Finding the pressure that gives ZnHgTeS (P3m1) a target maximum zone-centre phonon frequency without LO shift

This page tracks a search for the pressure that brings the maximum zone-centre phonon frequency without LO shift of ZnHgTeS (P3m1) to 436.62 cm⁻¹ within 1.00 cm⁻¹, with each run done in LAMMPS at the Stillinger-Weber level. The calculations can only be carried out at 0, 1.5, 3, 4.5 and 6 GPa, so the answer has to come from among these settings.

A first run at 3 GPa comes out at 429.71 cm⁻¹. That is below the target. To see which way the value moves, we also ran at 1.5 GPa and obtained 422.53 cm⁻¹.

From a straight line through the previous two points, the target should lie at roughly 4.4 GPa. Running at the nearest setting, 4.5 GPa, gives 436.34 cm⁻¹. This meets the tolerance, and the search is finished.